**Search among crystals of four elements for a given band gap**

The task is to find which of 12 crystals of four elements has a band gap of 2.35 eV, within 0.10 eV. Single-candidate runs with LDA in Quantum ESPRESSO are used. Structures: relaxed with PBE prior to the calculations reported here.

Each candidate is listed with its mean atomic mass, which is already known.

\begin{tabular}{lr}
\hline
candidate & mean atomic mass (u) \\
\hline
Nb2AsPO10 (P-4m2) & 32.26 \\
Rb6AlTlO6 (Cm) & 60.01 \\
Na4VSbAs4 (I222) & 56.44 \\
Na3AsH6O7 (R3) & 15.41 \\
TaNbCu2S6 (Pmc2\_1) & 59.33 \\
InSbTeS2 (Imm2) & 85.66 \\
Sr2HfTiO6 (Pmm2) & 49.76 \\
LaScAl2O6 (P4/mmm) & 33.38 \\
CdHgSeS (R3m) & 106.01 \\
NaLiNb2O6 (R3) & 31.17 \\
TiTaNb2O8 (Pm) & 45.22 \\
NbCrCN (R3m) & 42.73 \\
\hline
\end{tabular}

The selection uses a trend seen in earlier results for crystals of four elements: a higher mean atomic mass mostly comes with a smaller band gap.

First, InSbTeS2 is calculated, giving 0.23 eV. The value is below the target. The next candidate, Sr2HfTiO6, has a lower mean atomic mass (49.76 u) and gives 2.39 eV. This crystal satisfies the tolerance for the target value 2.35 eV, which ends the search after two runs.